**Finding the share of Sn replaced by Al that gives SiSn (R-3m) a desired lattice parameter a**

For SiSn (R-3m), the share of Sn replaced by Al is sought at which its lattice parameter a comes to 4.121 Å, within 0.007 Å, by means of LDA calculations performed with SIESTA. Calculations are available only at 0, 7.14, 12.5 and 25 %, so the answer can be given only in terms of these settings.

A first calculation at 12.5 % gives a value of 4.091 Å.

The result falls short of the target, and because one run gives no indication of direction, a second run at 0 % is needed. It returns 4.171 Å.

A linear estimate based on the last two runs puts the target near 7.8 %. Since the closest setting available is 7.14 %, the run is made there, with a result of 4.126 Å.

This lies within the tolerance of the target, and the search therefore ends here.